Among 10 crystals of four elements, a crystal is sought with a volume per atom of 12.512 Å³, within a tolerance of 0.600 Å³. The volume per atom of each candidate is calculated in turn with PET-OMAD-S+D3(BJ), using UPET 0.3.1.

Each candidate is listed below with its mean atomic mass, which does not need to be calculated.

```
candidate,structure,mean atomic mass (u)
Ca2ZrTiO6,Amm2,32
ZnCd3Te2Se2,Pm,102
GaInAsP,P3m1,73
WMo2Se4S2,Cm,84
Hg6Te3SeS2,P31m,144
Mo4Te2Se5S,Pm,89
In3SbAsP,Imm2,95
Sc2Ga3InN6,P-3m1,41
Zn2SiGeP4,I-4,44
Sb4Te3Se2S,Cm,106
```

Previous results for crystals of four elements indicate that the volume per atom is mostly larger where the mean atomic mass is higher. This relation informs the selection. The first candidate is Hg6Te3SeS2, for which the volume per atom comes out as 29.362 Å³. Being too high, this value points to a crystal with a lower mean atomic mass. GaInAsP, with 73 u, is calculated next and gives 23.358 Å³. Since the value exceeds the target, the next candidate should have a lower mean atomic mass. The choice falls on Ca2ZrTiO6 (32 u), which gives 12.606 Å³. This crystal is therefore the one sought, and the search ends.